I looked among 15 crystals that contain magnesium for a minimum direct gap of 3.98 eV, within 0.10 eV. The minimum direct gap was calculated for one candidate after another, with WC in Quantum ESPRESSO 7.5. The crystal structures come from an earlier relaxation with r2SCAN.

For all candidates, the mean atomic mass was known beforehand. It is listed here.

```
candidate	structure	mean atomic mass (u)
LaYMgO4	I4mm	45.2
MgZn2CdTe4	Cm	97.2
Mg5HgS6	P3m1	42.9
Mg4ZrSnO8	P2/m	31.1
Mg4CdS5	R3m	37.0
MgCdS2	P3m1	50.2
MgS	wurtzite	28.2
MgZn5O6	C222	37.3
MgCd2S3	P6_3mc	57.6
SrMgS2	P4/mmm	44.0
LaMgScO4	I4mm	38.9
Mg4SiGeO8	P3m1	23.3
Mg4Cd3O7	Imm2	39.0
MgCd4Se5	I-4m2	86.9
Ba2MgMoO6	Fm-3m	49.1
```

I relied on a trend seen in earlier results for crystals that contain magnesium: where the mean atomic mass is higher, the minimum direct gap mostly falls.

I started with MgS, which gives 3.31 eV. Since the result is too low, the next candidate has a lower mean atomic mass. I chose Mg4SiGeO8 (23.3 u), which gives 3.99 eV. This crystal meets the target of 3.98 eV, and I ended the search here.